Which of 13 crystals that contain lanthanum has a formation energy of -0.5522 eV/atom, within 0.1000 eV/atom? The formation energy is calculated with PBEsol in VASP, one candidate at a time. For each candidate, the mean nearest-neighbour distance is already known from earlier calculations and is given below.

```
candidate	structure	mean nearest-neighbour distance (Å)
LaRh5	P6/mmm	2.6825
LaZn3SiPb	P6_3/mmc	2.8352
LaPtSb	half-Heusler	2.9284
Li2La	P6/mmm	3.0958
KLaNbRuO6	F-43m	2.1313
CsLaTi2Te6	P-6m2	2.9258
La2PN	P4/nmm	2.5066
LaRh2Ge2	I4/mmm	2.6062
La2AlBiO6	I4/m	2.0486
BaLaNi2S6	Fm-3m	2.4500
LaSc4InN6	C2/m	2.1968
LiLaCdSb2	Pmmm	2.9877
LaFeSb2O6	R3	2.0543
```

Since earlier results for crystals that contain lanthanum show a larger mean nearest-neighbour distance mostly going with a higher formation energy, the mean nearest-neighbour distance is used to guide the choice. The first candidate is KLaNbRuO6, and its formation energy comes out as -2.4194 eV/atom. This is below the target, and LaPtSb is chosen next for its larger mean nearest-neighbour distance of 2.9284 Å. It yields -1.1518 eV/atom. The result is too low. Turning to a larger mean nearest-neighbour distance, the next candidate is Li2La (3.0958 Å), which gives 0.1339 eV/atom. A straight line through the last two results puts the target at a mean nearest-neighbour distance of about 3.0065 Å. Of the candidates left, LiLaCdSb2 comes nearest (2.9877 Å), and it gives -0.6143 eV/atom. The search ends here, as this crystal is the one that was looked for.